PBE calculations in CP2K are used to find the pressure at which HfN (rock salt) has a mean nearest-neighbour distance of 2.244 Å, to within 0.003 Å. The available settings are 0, 5, 10 and 20 GPa, and no runs can be made at other values.

Run 1 at 0 GPa yields 2.262 Å. Current value: too high. It is known that pressure usually brings the atoms closer together. This points to 10 GPa as the next setting, and it gives 2.236 Å. A straight line through the last two runs reaches the target at about 6.9 GPa. Nearest available setting: 5 GPa, giving 2.249 Å. No setting meets the tolerance. The target of 2.244 Å lies between the results for 5 GPa and 10 GPa, two neighbouring settings, but neither is close enough. The closer one is 5 GPa, at 2.249 Å. A straight line between the two results reaches 2.244 Å at about 6.9 GPa.

Runs, in the order made:

```
pressure (GPa)  mean nearest-neighbour distance (Å)
0                                             2.262
10                                            2.236
5                                             2.249
```